# Uniaxial stress of WMo2Si6 (C222) as a function of strain along [010] under uniaxial stress

Task: find the strain along [010] under uniaxial stress at which WMo2Si6 (C222) has a uniaxial stress of 4.72 GPa, within 0.60 GPa. The runs use TPSS in VASP. Runs are possible only at -1.6, -0.8, +0.8 and +1.6 %.

First run: −0.8 %. Result: −3.45 GPa. The result is too low. Recall that more stretching needs more tensile stress. We therefore try +1.6 % and get 6.06 GPa. The target is between the values at −0.8 % and +1.6 %. We try +0.8 % and get 3.14 GPa. No setting meets the target. The settings +0.8 % and +1.6 % are neighbours, and 4.72 GPa lies between their results. Neither is close enough. The nearest is +1.6 %, which gives 6.06 GPa. Linear interpolation puts the target at about +1.23 %.